Matching a set formation energy within a group of crystals of space group Cmmm

The task is to find a crystal among 12 crystals of space group Cmmm whose formation energy is -0.5337 eV/atom. A deviation of 0.1000 eV/atom is allowed. We calculate one candidate after another with PBEsol in SIESTA.

For each candidate, the mean nearest-neighbour distance is already known from previous calculations. The table collects them.

| candidate | mean nearest-neighbour distance (Å) |
|---|---|
| TiV | 2.6699 |
| AlSbSe2O2 | 2.1379 |
| Mn3Zn2Au | 2.6435 |
| Fe4Co5Pd | 2.4078 |
| BiSbSeO2 | 2.4674 |
| CaZnF4 | 2.0681 |
| YTaO4 | 2.0198 |
| Ta2Nb2CN3 | 2.1761 |
| CoPt3Si8 | 2.3849 |
| Cr2S3O3 | 1.9469 |
| NbAlSe2O2 | 2.1252 |
| RuWO4 | 1.9592 |

Among crystals of space group Cmmm, a larger mean nearest-neighbour distance mostly goes with a higher formation energy. This is known from earlier results. It guides the choice of candidates. First comes NbAlSe2O2. The calculated formation energy is -1.5339 eV/atom. The result is below the target. The next candidate should have a larger mean nearest-neighbour distance. We take CoPt3Si8, whose mean nearest-neighbour distance is 2.3849 Å. It gives -0.4960 eV/atom. This crystal meets the tolerance. The search ends after two runs.